This search covers 10 crystals that contain selenium. The goal is an electronic permittivity of 5.0 within 0.1, and we calculate candidates one at a time using r2SCAN in the unnamed plane-wave code.

The table below lists the minimum direct gap for each candidate, taken from earlier calculations.

```
candidate    structure  minimum direct gap (eV)
GeSe2            I-42d                      2.2
Mg6SeS5          P-62m                      3.9
MgCdSe2            R3m                      1.9
Mg2GaAgSe4       I-42m                      2.0
CuSeCN          P6_3mc                      2.2
Cd2PbSe2S        I-4m2                      1.4
Zn2SeS          Pmn2_1                      2.2
LiGaSeS     I2_12_12_1                      3.1
SnSe2            I-42d                      1.7
SrSe         rock salt                      3.2
```

Earlier results for crystals that contain selenium show that those with a larger minimum direct gap mostly have a lower electronic permittivity, which helps choose where to look next.

The search begins with Cd2PbSe2S. Its electronic permittivity is 6.6. The result is too high, so the next minimum direct gap should be larger. LiGaSeS has 3.1 eV. It gives 5.0. This is the crystal we were looking for, so the search stops here.